A search among crystals of three elements for a chosen minimum optical phonon frequency

This search looks among 11 crystals of three elements for a minimum optical phonon frequency of 43.37 cm⁻¹ within 6.00 cm⁻¹. Candidates are taken one by one, and each is calculated with LDA in GPAW. The following table collects the volume per atom of the candidates, as obtained in earlier calculations.

```
candidate,structure,volume per atom (Å³)
BaSnS2,R-3m,27.25
GaInS2,P-6m2,22.74
TaSi3Ge4,P-43m,22.04
GaAlAs2,P3m1,22.35
Ga3SbAs2,I-4m2,24.05
YPt2Sn,Heusler,18.53
Lu3PbC,Pm-3m,20.23
AlGaAu,half-Heusler,17.84
VSiGe,I4mm,13.13
HgCdSe2,P-4m2,27.50
BaPd2P2,I4/mmm,18.03
```

For crystals of three elements, earlier results suggest that the minimum optical phonon frequency is mostly lower where the volume per atom is larger. We use this as a guide.

The search begins with Lu3PbC, for which the minimum optical phonon frequency is 89.97 cm⁻¹.

The result lies above the target, so we pick Ga3SbAs2, whose volume per atom of 24.05 Å³ is larger. Its result is 57.16 cm⁻¹.

We next take BaSnS2, whose volume per atom of 27.25 Å³ is closest to the linear estimate of 25.66 Å³ from the last two results. It gives 41.27 cm⁻¹.

With this result inside the tolerance, the search stops here, after three runs.